Solving for the strain along [0001] under uniaxial stress at which LaLuCO (R3m) reaches a target transverse strain

The question is at which strain along [0001] under uniaxial stress the transverse strain of LaLuCO (R3m) reaches −0.31 %. A tolerance of 0.08 % is allowed. Calculations with PBEsol in VASP 6.6.1 answer it. The available settings are -3, -1.5, +1.5 and +3 %. No others can be used.

The search begins at −1.5 %. This gives 0.44 %. The value so far is too high. We know that a crystal that is stretched in one direction usually shrinks across it. The next setting is therefore +1.5 %. It gives −0.36 %. This is close enough. The search is complete after two runs. Interpolated between runs, the exact target of −0.31 % lies near +1.31 %.